The aim was to find the biaxial strain in the (001) plane that brings the volume per atom of Si4GeSnO12 (C2) to 13.7 Å³, within 0.1 Å³. The calculations used PBE in VASP. Runs can be performed at -2, -1, 0, +1 and +2 %, and at no other setting.

At 0 %, the first calculation gave 14.2 Å³. So far the result is too high. It is known that stretching a crystal usually gives it more volume. The search therefore moves to -2 %. There the value is 13.7 Å³. This meets the tolerance. In total, the search required two runs.